Which of 11 crystals that contain indium has an effective electron mass of 0.196 mₑ, within 0.020 mₑ? The effective electron mass is calculated with r2SCAN in VASP, one candidate at a time. All calculations use structures previously relaxed with LDA.

From earlier calculations, the candidates have the following band gaps:

```
candidate,structure,band gap (eV)
Sc2AlIn3N6,P31m,2.00
Al3InO6,R3,4.64
GaIn2P3,Cm,1.33
La2Sc2InN5,C2/m,0.69
In2AsP,P3m1,0.67
ScAl2InO6,R3,4.31
GaIn2P3,Cc,1.60
AlInO3,R3c,3.28
YScIn2N4,P2/m,2.36
ScGa2InO6,P-3m1,2.94
GaIn2Sb3,Imm2,0.30
```

In earlier results for crystals that contain indium, those with a larger band gap mostly have a larger effective electron mass. The choice of candidate follows this trend.

The first candidate is Al3InO6, with an effective electron mass of 0.397 mₑ.

Too high, so the search moves to a smaller band gap and takes ScGa2InO6 (2.94 eV), which yields 0.333 mₑ.

Since the result lies above the target, GaIn2P3 (Cc) comes next, with a smaller band gap of 1.60 eV. Its value is 0.106 mₑ.

Drawing a straight line through the two latest points gives a band gap near 2.13 eV, so Sc2AlIn3N6 (2.00 eV) is next. It gives 0.236 mₑ.

After four runs, the search stops without a result. The results and the search rule place the wanted band gap between 1.60 eV and 2.00 eV. None of the untried candidates lies in this interval. The nearest value came from Sc2AlIn3N6: 0.236 mₑ.